The question here is at which share of Al replaced by In the lattice parameter a of GaAlN2 (P3m1) reaches 3.17 Å, within 0.01 Å. We answer it with SevenNet-l3i5 calculations in SevenNet 0.13.0. Keep in mind that runs are possible only at 0, 33.3, 66.7 and 100 %, and at no other setting.

We begin at 33.3 %, which gives 3.24 Å. The value is above the target, and one point doesn't show us the direction. A second run at 100 % gives 3.40 Å. From the last two runs, a linear estimate says about 4 %. We go to 0 %, as close as we can get, and the result is 3.17 Å. This result is close enough to the target of 3.17 Å, which ends the search.